**Tuning the lattice parameter a of PbTe (rock salt) by pressure**

The target is a lattice parameter a of 6.573 Å for PbTe (rock salt), with an accepted deviation of 0.005 Å. The required pressure is found from a series of rev-vdW-DF2 calculations in CP2K. Runs are possible at the following settings only: 0, 0.5, 1 and 2 GPa.

The search is started at 0 GPa, where 6.603 Å is found.

The value obtained so far is too high. Since pressure usually shortens the lattice parameters, the next run is made with 0.5 GPa, which gives 6.576 Å.

The target is thereby met within the tolerance, so no further runs are made.